Which of these 10 crystals that contain oxygen has a density of 3.381 g/cm³, within 0.100 g/cm³? We calculate the density one candidate at a time, using PBEsol in VASP.

The table lists the known mean atomic mass of each candidate.

```
candidate  structure  mean atomic mass (u)
CaZnO2        P4/mmm                    34
WPO5            Pnma                    42
Ca6TiO8        Fm-3m                    28
Li2TaVO6          R3                    34
MnPbO4          Cmmm                    54
SrTi2SnO6       Amm2                    40
Ag3PO4         P-43n                    52
Be4Te3O        P-43m                    54
SrSc2HfO6        R32                    45
LiAuIr2O6         R3                    68
```

The choice follows a trend seen in earlier results. For crystals that contain oxygen, those with a higher mean atomic mass mostly have a higher density.

1. First candidate: MnPbO4. Its density is 7.790 g/cm³.
2. The result is above target. We move to a lower mean atomic mass and pick CaZnO2 (34 u). Result: 4.859 g/cm³.
3. Too high. Next is a crystal with a lower mean atomic mass: Ca6TiO8, at 28 u. It gives 3.351 g/cm³.

This is the crystal that was looked for. The search ends after three runs.